Objective: identify which of 15 crystals that contain lead has a maximum zone-centre phonon frequency without LO shift of 591.10 cm⁻¹, within 20.00 cm⁻¹. The maximum zone-centre phonon frequency without LO shift is calculated with MACE-MPA-0 in MACE 0.3.16, one candidate at a time.

Candidate volumes per atom from earlier calculations are tabulated below.

| candidate | structure | volume per atom (Å³) |
|---|---|---|
| BaTa2PbO6 | P4/mmm | 14.0 |
| CoPbSO | Cmcm | 18.0 |
| BaZr2PbO6 | Pm | 15.4 |
| ZrAl2PbO6 | R32 | 10.9 |
| Ca2TiPbO6 | P4/mmm | 13.5 |
| SiGePbN4 | Pm | 13.9 |
| Zr4Hf3Pb | Pmm2 | 23.1 |
| BaSrTiPbO6 | F-43m | 14.3 |
| LiAu2Sn2Pb | R3m | 25.0 |
| KScPb2O6 | Amm2 | 15.8 |
| SnPbSeS | R3m | 27.6 |
| Mg2In2HgPb | Pm | 25.4 |
| Au4SiPbSb4 | Amm2 | 26.5 |
| CaTiSnPbO6 | F-43m | 12.9 |
| Ge4PbTe2Se3 | I4mm | 27.0 |

For crystals that contain lead, earlier results show that those with a larger volume per atom mostly have a lower maximum zone-centre phonon frequency without LO shift. The next candidate is chosen on this basis.

BaSrTiPbO6 is calculated first. Its maximum zone-centre phonon frequency without LO shift is 719.33 cm⁻¹.

To bring the value down, a crystal with a larger volume per atom is taken: CoPbSO, at 18.0 Å³. Its result is 322.67 cm⁻¹.

From a straight line through the two latest results, the target corresponds to a volume per atom of about 15.5 Å³. The next candidate is BaZr2PbO6, at 15.4 Å³, with a result of 720.52 cm⁻¹.

Joining the last two results by a straight line gives a volume per atom of roughly 16.2 Å³ for the target. The closest candidate left is KScPb2O6, with 15.8 Å³. It gives 594.53 cm⁻¹.

The target of 591.10 cm⁻¹ is met by this crystal, and the search stops here.